The band gap of Si5GeN8 (R-3m) as a function of the pressure

To determine the pressure at which Si5GeN8 (R-3m) attains a band gap of 2.94 eV, within 0.01 eV, a series of r2SCAN+rVV10 calculations was carried out in VASP. The underlying structures are those obtained from an earlier relaxation with PBE. Calculations are available only at 0, 1.5, 3 and 6 GPa, so the search is confined to these settings.

The first calculation, at 1.5 GPa, gives 2.92 eV. This is too low, and a single run does not show in which direction to move, so a second calculation is made at 0 GPa. It gives 2.89 eV. From the last two runs, a linear estimate puts the target at roughly 2.5 GPa. The closest setting that can be used is 3 GPa, where the value is 2.94 eV. That result falls within the tolerance, which brought the search to an end.

All runs mentioned in the preceding account are summarized below in their original order.

| pressure (GPa) | band gap (eV) |
|---|---|
| 1.5 | 2.92 |
| 0 | 2.89 |
| 3 | 2.94 |